A wanted net spin moment per atom outside the frozen 4f shells among crystals of space group Im-3

Task: among 11 crystals of space group Im-3, find one with a net spin moment per atom outside the frozen 4f shells of 0.327 μB, within 0.020 μB. The net spin moment per atom outside the frozen 4f shells is calculated one candidate at a time with PBE in VASP 6.6.1. The volume per atom of every candidate is known from earlier calculations and listed below.

| candidate | volume per atom (Å³) |
|---|---|
| Dy12Mn6Al | 23.9 |
| Nd12Mn6Ga | 26.5 |
| NdMn4Bi12 | 29.2 |
| NdCo4P12 | 14.0 |
| ErNi4As12 | 18.0 |
| Tb12Mn6Pb | 24.7 |
| ErFe4Sb12 | 22.6 |
| DyMn4Sb12 | 23.8 |
| NdFe4As12 | 17.1 |
| PrFe4P12 | 14.0 |
| TmNi4Ge12 | 17.3 |

Among crystals of space group Im-3, those with a larger volume per atom mostly have a larger net spin moment per atom outside the frozen 4f shells, according to earlier results. The choice follows that. A first run on ErNi4As12 returns a net spin moment per atom outside the frozen 4f shells of 0.000 μB. To bring the value up, the next candidate has a larger volume per atom: Tb12Mn6Pb (24.7 Å³). It returns 0.463 μB. A straight line through the last two results puts the target at a volume per atom of about 22.7 Å³. Closest among those left is ErFe4Sb12 (22.6 Å³), which gives 0.057 μB. Joining the last two results by a straight line points to a volume per atom of roughly 24.0 Å³. Dy12Mn6Al lies nearest with 23.9 Å³ and yields 0.431 μB. The last two points suggest, on a straight line, a volume per atom of about 23.5 Å³. With 23.8 Å³, DyMn4Sb12 is the closest remaining choice, giving 0.327 μB. With this result, the crystal sought is identified.